# Setting the pressure of HgSe (zinc blende) by varying the biaxial strain in the plane normal to [001]

At which biaxial strain in the plane normal to [001] does the pressure of HgSe (zinc blende) reach -0.4 GPa, within 0.1 GPa? Runs with PBE in the unnamed plane-wave code answer this. The choice is limited to -3.14, -2.8, -2.08, -0.98, +0.48 and +1.85 %, since calculations are possible at these settings and at no others.

The search begins at -2.08 %, with a result of 0.5 GPa.

It is known that stretching a crystal lowers the pressure in it. Because the current value is too high, the next run used -0.98 % and obtained 0.2 GPa.

The last two runs, joined by a straight line, point to about +1.22 %. At +1.85 %, the nearest available setting, the result is -0.4 GPa.

This is within the tolerance. The search is complete after three runs.